# Search over pressure for a target volume per atom of NiIr11 (P-6m2)

I searched for the pressure that gave NiIr11 (P-6m2) a volume per atom of 14.11 Å³ within 0.02 Å³, calculating each setting with PBE in the unnamed plane-wave code. Only the settings 0, 2, 4 and 6 GPa were available for runs, so I could not check anything in between.

I started at 4 GPa, which gave 14.14 Å³.

With the result too high, I used the fact that pressure lowers the volume per atom to pick the side of the next step. 6 GPa gave 14.06 Å³. I stopped once it was clear that no setting would work. 4 GPa and 6 GPa are neighbours, and their results enclosed 14.11 Å³, but neither came within the tolerance. A straight line through the two results crosses the target at about 4.8 GPa. The closest actual result was 14.14 Å³, for 4 GPa.